ReO3 (ReO3 type): adjusting strain along [001] under uniaxial stress to obtain a required maximum zone-centre phonon frequency without LO shift

For ReO3 (ReO3 type), the question is which strain along [001] under uniaxial stress yields a maximum zone-centre phonon frequency without LO shift of 717.8 cm⁻¹, within 0.5 cm⁻¹. The answer is sought through PBEsol calculations performed with VASP 6.6.1. Results can be obtained at -1, 0, +1 and +2 %. Intermediate or additional settings are not available.

Starting at 0 %, the value obtained is 719.4 cm⁻¹. A second run is needed to find the direction, the first value being too high. It is made at +2 % and gives 716.5 cm⁻¹.

A straight line through the last two runs reaches the target at about +1.1 %. The nearest available setting, +1 %, gives 717.7 cm⁻¹. The target is thereby reached within the tolerance, which ends the search after a total of three runs.